### AlP (zinc blende): strain normal to the plane against biaxial strain in the (001) plane

At which biaxial strain in the (001) plane does the strain normal to the plane of AlP (zinc blende) reach -0.7 %, within 0.1 %? Calculations with PBE+D3 in Quantum ESPRESSO 7.5 answer this. Runs are possible only at -1, -0.5, +0.5 and +1 %.

First run: +1 %. Result: -1.0 %.

So far the value is too low. Since a crystal that is stretched in a plane usually gets thinner across it, we move to +0.5 %. The result is -0.5 %. The search ends without a match. -0.7 % falls between the results of the neighbouring settings +0.5 % and +1 %, but neither is within the tolerance. The closest is +0.5 %, at -0.5 %. Interpolating in a straight line gives about +0.70 %.